### Adjustment of biaxial strain in the (001) plane toward a set strain normal to the plane for Ni3Pd2PtSi3 (Pm)

The aim was to find the biaxial strain in the (001) plane at which the strain normal to the plane of Ni3Pd2PtSi3 (Pm) reached −1.16 %, within 0.30 %. Calculations with optB88-vdW in SIESTA were used. Runs were possible only at -2, -1, +1 and +2 %.

The first run, at −1 %, gave 1.31 %.

The last value came out too high. As a crystal that is stretched in a plane usually gets thinner across it, the appropriate side was clear, and +2 % produced −2.68 %.

From a straight line through the last two points, the target lay at about +0.9 %. A run at the nearest available setting, +1 %, returned −1.32 %.

The result fell inside the tolerance, so no further runs were made. The search took three runs.